This report covers a search among 12 crystals that contain germanium for an effective hole mass of 1.9 mₑ within 0.1 mₑ. Each candidate is calculated separately with PBEsol in VASP. The band gap of each candidate is known from earlier calculations and is listed below.

| candidate | band gap (eV) |
|---|---|
| HfSiGe2O8 (Cmm2) | 2.276 |
| Si7Ge3 (I-4m2) | 0.298 |
| Zr4NiPt3Ge4 (R3m) | 0.886 |
| ZrGeO3 (Pnma) | 2.069 |
| ZnGeO2 (Pmc2_1) | 2.089 |
| TiGeO4 (Cmmm) | 1.214 |
| BaAg2GeS4 (I-42m) | 0.504 |
| ZrSi2GeO8 (Cmm2) | 2.411 |
| ZrHf2GeO8 (P2/m) | 2.575 |
| Rb2Ag2SiGeO6 (C2) | 1.425 |
| VTlGeC (R3m) | 0.386 |
| Na8GeSnO6 (P1) | 1.784 |

Guiding rule, from earlier results for crystals that contain germanium: the band gap and the effective hole mass mostly rise together, so a larger band gap points to a larger effective hole mass. Run 1: BaAg2GeS4, 0.5 mₑ. Since the result is below target, HfSiGe2O8 is chosen for its larger band gap of 2.276 eV. It gives 1.6 mₑ. Too low. Moving to a larger band gap, ZrHf2GeO8 (2.575 eV) is calculated and yields 1.9 mₑ. This crystal meets the target, and no further candidates need to be checked.